For ZnTe (wurtzite), we ask which strain along [11-20] under uniaxial stress gives a uniaxial stress of 1.2 GPa, with a tolerance of 0.1 GPa, and answer it with Stillinger-Weber runs in LAMMPS. Runs can be performed at -2, -1, +1 and +2 %, but not at any intermediate setting.

The first calculation, at -1 %, yields -0.5 GPa.

The result so far is too low. Since more stretching needs more tensile stress, we move to +1 %, which gives 0.6 GPa.

Fitting a straight line to the last two runs gives about +2.1 %. Running at +2 %, the nearest setting, yields 1.2 GPa.

This lies within the tolerance, which completes the search.